## Finding a crystal among crystals that contain indium that has the wanted minimum direct gap

The aim is to find, among 15 crystals that contain indium, one with a minimum direct gap of 1.828 eV, within 0.100 eV. We calculate the minimum direct gap for one candidate at a time with HSE06 in the unnamed code. Before these calculations, all structures had been relaxed with PBEsol.

For each candidate, the mean atomic mass is already available:

\begin{tabular}{lr}
\hline
candidate & mean atomic mass (u) \\
\hline
ScIn3N4 (R3m) & 55.7 \\
Cs2InBiBr6 (Fm-3m) & 106.9 \\
AlGaInAs3 (Imm2) & 72.7 \\
In4TeSeC2 (R3m) & 86.2 \\
Li2ScInO4 (I-4m2) & 29.7 \\
Al2GaInS5O (P1) & 41.5 \\
In2O3 (Pbcn) & 55.5 \\
ScInN2 (P-3m1) & 46.9 \\
AlIn5Sb6 (P3m1) & 111.0 \\
Sc2InN3 (P-3m1) & 41.1 \\
ScAl2InN4 (P3m1) & 33.7 \\
Sc2GaIn2N5 (R3m) & 45.9 \\
InN (rock salt) & 64.4 \\
AlIn5Sb4As2 (Cm) & 103.2 \\
Y2GaInN4 (R3m) & 52.3 \\
\hline
\end{tabular}

Since earlier results for crystals that contain indium show a higher mean atomic mass mostly going with a smaller minimum direct gap, the search follows that pattern when choosing candidates. The search begins with ScAl2InN4, at 2.698 eV. That is too high, so next comes a crystal with a higher mean atomic mass: Y2GaInN4, at 52.3 u. It gives 2.269 eV. A straight line through the last two results puts the target at a mean atomic mass of about 71.4 u. Of the crystals left, AlGaInAs3 comes nearest (72.7 u) and gives 1.328 eV. Drawing a straight line through the last two points, the target should sit near a mean atomic mass of 61.9 u. InN is nearest among those left, with 64.4 u, and comes out at 1.885 eV. So this is the crystal we were looking for.